This search finds the thickness of a film with (110) faces for which the minimum direct gap of PbTe (rock salt) equals 1.04 eV within 0.02 eV. Calculations: PBE, VASP. We can only run the calculations at 4.6, 9.3, 13.9 and 18.6 Å.

A first calculation at 18.6 Å returns 0.88 eV. After a first run at the end of the range that came out too low, only one direction is left. 13.9 Å gives 0.93 eV. The change was in the right direction but too small. A run further on, at 9.3 Å, gives 1.04 eV. The result meets the tolerance. We stop here.